We look for the biaxial strain in the (010) plane that brings the density of HfTiN (Cmmm) to 9.832 g/cm³, within 0.020 g/cm³, calculating each setting with PBE in VASP 6.6.1. The settings available for the runs are -3, -2, -1 and 0 %, and no others.

Run one is at 0 %. It gives 9.543 g/cm³.

The current value is too low. From physics, stretching a crystal usually lowers its density. That points us to -1 %, and the run gives 9.684 g/cm³.

The linear estimate from the last two runs puts the target near -2.0 %. We run at -2 %, the closest setting available, and get 9.825 g/cm³.

The result matches the target within the tolerance, so we stop here.